The aim of this search is to find the biaxial strain in the (010) plane at which the volume per atom of Zn2SeS (Pmn2_1) reaches 20.91 Å³, within 0.03 Å³. Each setting is checked by a calculation with PBEsol in the unnamed plane-wave code. Runs are possible only at the following settings: -0.8, 0, +0.8 and +1.6 %.

At 0 %, the starting point, the result is 20.73 Å³. The value obtained so far is too low. Because stretching a crystal usually gives it more volume, the search moves to +1.6 %, which gives 21.13 Å³.

A straight line through the last two runs reaches the target at about +0.72 %. The nearest available setting is +0.8 %, which gives 20.93 Å³. This result lies within the tolerance around the target of 20.91 Å³, so the search stops here after three runs.